### Steering the density of Bi2SeO2 (I4/mmm) with the biaxial strain in the (001) plane

This search looks for the biaxial strain in the (001) plane that gives Bi2SeO2 (I4/mmm) a density of 9.253 g/cm³, within 0.020 g/cm³. Each run is a calculation with PBEsol in SIESTA. Runs were possible at a fixed set of values, namely -1.6, -0.8, 0, +0.8 and +1.6 %.

At +1.6 %, the first calculation yields 9.178 g/cm³.

A known effect guides the next step: stretching a crystal usually lowers its density. The value so far is too low. So the search moves to +0.8 %. That run gives 9.266 g/cm³.

At +0.8 %, the result is 9.266 g/cm³. That meets the target of 9.253 g/cm³. The search took two runs.